Which crystal, of 8 crystals of space group R32, reaches a maximum atomic spin moment of 0.573 μB, within 0.090 μB? Candidates are calculated singly with PBEsol in the unnamed code. Known values of the density of states near the Fermi level, from earlier calculations:

```
candidate  DOS within 0.2 eV of the Fermi level (states/eV per atom)
LaLuFe2O6                                                       0.54
LaFe2PbO6                                                       0.36
BaLaFe2O6                                                       0.33
LaFe2BiO6                                                       0.57
TiAl5                                                           0.69
SrHfFe2O6                                                       0.41
SrLaFe2O6                                                       0.34
SrHfTi2O6                                                       0.45
```

Earlier results for crystals of space group R32 suggest that a higher density of states near the Fermi level usually comes with a smaller maximum atomic spin moment. The search uses this.

1. The search starts with SrHfFe2O6, which gives 2.395 μB.
2. The result exceeds the target, so a crystal with a higher density of states near the Fermi level follows. LaFe2BiO6, with 0.57 states/eV per atom, gives 2.379 μB.
3. The last result is too high. A higher density of states near the Fermi level points to TiAl5 (0.69 states/eV per atom), which gives 0.204 μB.

The search for 0.573 μB ends without a match. Results so far and the search rule point to a density of states near the Fermi level between 0.57 states/eV per atom and 0.69 states/eV per atom. None of the remaining candidates lies there. Of all three runs, the one for TiAl5 came closest, at 0.204 μB.